Adjusting pressure to reach a target density in Ca2ScNbO6 (P4/mmm)

The aim is to find the pressure at which the density of Ca2ScNbO6 (P4/mmm) reaches 4.14 g/cm³, within 0.01 g/cm³, using PBEsol calculations in GPAW. At present, the calculations can be carried out at 0, 1.5, 3 and 4.5 GPa only.

Starting at 0 GPa, the calculation gives 4.10 g/cm³. At present the value is too low. Physics tells us that pressure raises the density, so 1.5 GPa comes next. Its result is 4.14 g/cm³. That is close enough to 4.14 g/cm³, and the search stops after two runs.